# Selecting from crystals of three elements by band gap

Find which of 11 crystals of three elements has a band gap within 0.100 eV of 3.299 eV. Each candidate is calculated in turn, using WC in FLEUR MaX-R8.1. The crystal structures had previously been relaxed with PBE.

For every candidate the mean atomic mass is known in advance:

```
candidate  structure  mean atomic mass (u)
K2HCl         P4/mbm                 28.66
La2TeO2       I4/mmm                 87.48
CuAgO           Cmme                 62.47
NiIrSi2       Pmn2_1                 76.77
BiSbO4          Cmmm                 65.79
Sr2TiO4       I4/mmm                 41.01
CoWP            Pnma                 91.25
CdCu6Cl8       Fm-3m                 51.82
KBH4           F-43m                  8.99
Co3CuAg2        P3m1                 76.01
Ga2Fe9Ge      I4/mmm                 59.56
```

We are guided by earlier results for crystals of three elements: where the mean atomic mass is higher, the band gap is mostly smaller.

1. Candidate 1 is CdCu6Cl8, with a band gap of 0.153 eV.
2. Too low, so KBH4 is tried next, with its lower mean atomic mass of 8.99 u. Result: 6.147 eV.
3. A linear estimate from the last two results gives a mean atomic mass of roughly 29.34 u. The closest remaining candidate is K2HCl, at 28.66 u, which gives 3.269 eV.

That matches the target within the tolerance, and the search is complete after three runs.